## Selection of crystals that contain zirconium by shear modulus

This entry searches 14 crystals that contain zirconium for a shear modulus of 165 GPa, allowing a deviation of 6 GPa. Each candidate is calculated separately with rev-vdW-DF2 in CP2K. Previous calculations have established the mean nearest-neighbour distance of all candidates. The values are collected in the table that follows.

| candidate | mean nearest-neighbour distance (Å) |
|---|---|
| Zr2Si (R-3m) | 2.625 |
| ZrTiC2 (P4/mmm) | 2.264 |
| SrZrO3 (cubic perovskite) | 2.257 |
| Zr2Se3S (P3m1) | 2.654 |
| ZrNbCN (P4/mmm) | 2.258 |
| ZrPd3 (Cu3Au type) | 2.833 |
| ZrN (rock salt) | 2.298 |
| ZrC (rock salt) | 2.345 |
| SrZrN2 (R-3m) | 2.377 |
| ZrSe2 (CdI2 type) | 2.708 |
| ZrO2 (CdI2 type) | 2.126 |
| ZrZn (CsCl type) | 2.879 |
| ZrTaC2 (R-3m) | 2.259 |
| ZrHfSe2S2 (P3m1) | 2.595 |

Within crystals that contain zirconium, earlier calculations show that a lower shear modulus mostly accompanies a larger mean nearest-neighbour distance. Candidates are chosen with this in mind.

For ZrNbCN, the first candidate, the calculation yields 179 GPa.

A larger mean nearest-neighbour distance is called for, as the last value was too high. For ZrN, with a mean nearest-neighbour distance of 2.298 Å, the calculation gives 156 GPa.

As the result falls short of the target, the next candidate should have a smaller mean nearest-neighbour distance. ZrTiC2, with 2.264 Å, gives 169 GPa.

This crystal is the one sought, and the search concludes after three runs.